**Screening films with (100) faces for a target ionisation energy**

Target: an ionisation energy of 5.522 eV, within 0.100 eV, among 16 films with (100) faces. Candidates are calculated one at a time with PBEsol in Quantum ESPRESSO 7.5.

Previously calculated band gaps of the candidates are as follows.

```
candidate	crystal structure	film	band gap (eV)
Ga5P4N(100)	Imm2	7.4 Å	1.4
MgSiO3(100)	C2/m	6.2 Å	4.9
Mg3H2Cl4(100)	I4/mmm	3.6 Å	4.3
HfSnO4(100)	Cmmm	16.9 Å	1.4
ZnCd4Se3S2(100)	Imm2	6.2 Å	1.6
TiO2(100)	Pbcn	9.1 Å	2.4
ZnCdHgTe3(100)	Imm2	9.0 Å	1.1
HgCdTe2(100)	Pmn2_1	9.2 Å	1.2
CdPbS2(100)	Pmn2_1	3.9 Å	1.4
HfWO4(100)	P2_1	9.8 Å	0.3
Zr4As4C(100)	I4/mmm	4.6 Å	0.6
BaHCl(100)	P4/nmm	4.3 Å	3.8
SrCaTi2O6(100)	I-42m	10.8 Å	2.6
KH2N(100)	P4_2/ncm	5.0 Å	2.0
La2AlGaO6(100)	I4/m	5.4 Å	3.3
ZnCl2(100)	Pna2_1	12.8 Å	3.2
```

Earlier results for films with (100) faces show that those with a larger band gap mostly have a higher ionisation energy. This guides the choice of candidates.

1. First candidate: ZnCd4Se3S2(100). Its ionisation energy is 5.740 eV.
2. A candidate with a smaller band gap should bring the value down. The next one is Ga5P4N(100), whose band gap is 1.4 eV, and it gives 5.519 eV.

This crystal satisfies the search for 5.522 eV. Total: two runs.